The question addressed here is at which biaxial strain in the (0001) plane the Fermi velocity of Os (hcp) reaches 7.699 ×10⁵ m/s, within 0.030 ×10⁵ m/s. It is answered by PBEsol+SOC calculations in FLEUR. All values refer to crystal structures that had been relaxed with PBEsol in an earlier step. Calculations can be carried out only at -1.6, -0.8, 0, +0.8 and +1.6 %.

Starting at 0 %, the calculation returns 7.563 ×10⁵ m/s.

This is below the target. To establish which way the value changes, a second run is made at -1.6 %, with the result 7.843 ×10⁵ m/s.

From a linear estimate based on the last two runs, the target lies at about -0.78 %. The next run is therefore made at -0.8 %, the nearest available setting, and gives 7.699 ×10⁵ m/s.

The result is within the tolerance, so the search is complete after three runs.